# Selecting from crystals that contain titanium by Young's modulus

Among 10 crystals that contain titanium, we look for one with a Young's modulus of 309.25 GPa, within 7.00 GPa. Each candidate is calculated in turn, using LDA in GPAW 26.7.0. We already have the formation energy for each candidate from previous calculations:

<table>
<tr><th>candidate</th><th>structure</th><th>formation energy (eV/atom)</th></tr>
<tr><td>TiSi3Ge4</td><td>P-43m</td><td>0.2504</td></tr>
<tr><td>TiSiSe</td><td>P4/nmm</td><td>-0.9802</td></tr>
<tr><td>TiRhAs</td><td>half-Heusler</td><td>-0.9144</td></tr>
<tr><td>TiC</td><td>rock salt</td><td>-0.9207</td></tr>
<tr><td>TiPdGe</td><td>half-Heusler</td><td>-0.6928</td></tr>
<tr><td>TiTaGe2</td><td>Amm2</td><td>-0.3701</td></tr>
<tr><td>BaTiO3</td><td>cubic perovskite</td><td>-3.4790</td></tr>
<tr><td>TiCoP</td><td>half-Heusler</td><td>-1.1679</td></tr>
<tr><td>TiAlCu</td><td>I4mm</td><td>-0.3125</td></tr>
<tr><td>SrTiO3</td><td>cubic perovskite</td><td>-3.5362</td></tr>
</table>

Among crystals that contain titanium, a higher formation energy has mostly gone together with a lower Young's modulus in earlier results, and we use this to choose. For the first candidate, TiCoP, the calculation gives 296.08 GPa. Since this falls short, we choose a candidate with a lower formation energy, namely BaTiO3 (-3.4790 eV/atom). Its result is 309.04 GPa. This is the crystal we were looking for, and the search ends here.